Finding the strain along [111] under uniaxial stress that gives Si4GeC3 (P-43m) a target mean nearest-neighbour distance

At what strain along [111] under uniaxial stress does the mean nearest-neighbour distance of Si4GeC3 (P-43m) reach 1.9895 Å, within 0.0010 Å? We answer this with PBE calculations in GPAW 26.7.0. The settings open to us are limited to -2, -1, 0, +1 and +2 %.

We started at +2 %, which gives 2.0102 Å. So far the result is too high, and stretching a crystal usually moves its atoms apart. That points to 0 %, which gives 2.0089 Å.

Right direction, not far enough: the run at -2 % yields 1.9895 Å. This is close enough to 1.9895 Å, and the search ends after three runs.